The task was to find, among 10 crystals that contain oxygen, one whose Debye temperature was 352 K within 10 K. Candidates were calculated one at a time with PBE in VASP 6.6.1. The table gives the mean atomic mass of each candidate, known in advance.

```
candidate         structure  mean atomic mass (u)
BaCeO2F2                R3m                 57.91
PbTiO3     cubic perovskite                 60.61
ScTaN2O                Cmmm                 53.98
ZnAl2O4              spinel                 26.19
NbPbAsO6               P312                 52.34
MgZnGe2O6                R3                 33.09
NaNbO3                  R-3                 32.78
MoTeO6                 P4mm                 39.94
ScCuSeO                Pmm2                 50.87
LuAl2GaO6                R3                 39.47
```

We relied on a trend seen earlier for crystals that contain oxygen, where those with a higher mean atomic mass mostly had a lower Debye temperature.

1. We started with BaCeO2F2, which gave 291 K.
2. To bring the value up, we picked NbPbAsO6, with a lower mean atomic mass of 52.34 u, and obtained 348 K.

It met the target of 352 K, so no further crystals were examined.